The question addressed here is at which isotropic strain the pressure of ZnO (wurtzite) reaches 29.94 GPa, within 0.90 GPa, and calculations with the unnamed plane-wave code at the r2SCAN level are used to answer it. Calculations are available only at -5.03, -4.77, -1.16, -1.02, -0.75, +0.15, +1.2 and +5.34 %, so the answer has to be drawn from these settings.

A calculation at -5.03 % provides the starting value of 32.64 GPa. The result so far was too high, and since compressing the lattice raises the pressure, the next run used -1.02 %, which gave 4.94 GPa. Drawing a straight line through the last two points suggests roughly -4.64 %, so the run is made at the nearest setting, -4.77 %, which yields 30.36 GPa. The result is therefore close enough to the target, and the search concluded after three runs.